# Search among crystals that contain cadmium for a target effective electron mass

Among 9 crystals that contain cadmium, I searched for one with an effective electron mass within 0.01 mₑ of 0.44 mₑ, calculating the candidates one at a time with PBEsol in VASP. The table below lists the band gap of each candidate, taken from earlier calculations.

```
candidate       structure  band gap (eV)
Zn2Cd5Se6S            R3m           0.56
Ba5CdO6              Pmmm           1.41
CdS           zinc blende           1.01
Cd5PbTeSe2S3           Cm           0.66
MnCdAu2Cl6             R3           1.16
Mg3Cd5SeS7           P3m1           1.11
Be3CdSe2S2            R3m           1.00
Zn2Cd2Te2SeS         Amm2           0.45
Zn3Cd2HgS6             Pm           1.00
```

Among crystals that contain cadmium, earlier results show that those with a larger band gap mostly have a larger effective electron mass. I used this to guide the choice.

My first calculation was for Cd5PbTeSe2S3. The result is 0.28 mₑ.

The result lies below the target, so the next candidate was Be3CdSe2S2, with a larger band gap of 1.00 eV. Its result is 0.38 mₑ.

A straight line through the last two results puts the target at a band gap of about 1.20 eV. Of the remaining candidates, MnCdAu2Cl6 comes closest (1.16 eV), and it gives 0.39 mₑ.

Since the result is too low, the next candidate has a larger band gap. I chose Ba5CdO6 (1.41 eV), which gives 0.44 mₑ.

This is the crystal sought, with a value that matches 0.44 mₑ within the tolerance.